Determination of the share of In replaced by Al that yields a target longitudinal speed of sound in In4SbAs2P (Cmmm)

For In4SbAs2P (Cmmm), the share of In replaced by Al is sought that yields a longitudinal speed of sound of 5.149 km/s, with a tolerance of 0.080 km/s. Answers are obtained from PET-OMat-S calculations carried out with UPET. In the present work, only the settings 0, 25, 50, 75 and 100 % were accessible to calculation.

At 75 %, the first result is 4.475 km/s. The value lies below the target. To establish the direction of change, a second run at 25 % is made, giving 3.579 km/s. Since the previous step led away from the target, the next calculation is placed on the other side, at 100 %, yielding 5.188 km/s. The value thus meets the target of 5.149 km/s within the stated tolerance, and the search ends here after three runs. Between the runs, a value of exactly 5.149 km/s is expected near 98.6 %.

For reference, the complete sequence of runs is given in the following table.

```
share replaced (%)	longitudinal speed of sound (km/s)
75	4.475
25	3.579
100	5.188
```